**Locating the biaxial strain in the (001) plane at which NbGe2 (I4/mmm) reaches a set Fermi velocity**

For NbGe2 (I4/mmm), we look for the biaxial strain in the (001) plane at which the Fermi velocity equals 8.469 ×10⁵ m/s to within 0.005 ×10⁵ m/s. Each run uses HSE06 in the unnamed code. Runs are possible only at -1.5, -0.75, 0, +0.75 and +1.5 %, so the answer is limited to these settings.

A first run at 0 % yields 8.433 ×10⁵ m/s. The first value is too low, and one point gives no direction. The run at -0.75 % returns 8.460 ×10⁵ m/s. Since the last step fell short, we go on to -1.5 %, which returns 8.472 ×10⁵ m/s. This is within the tolerance, so the search stops here.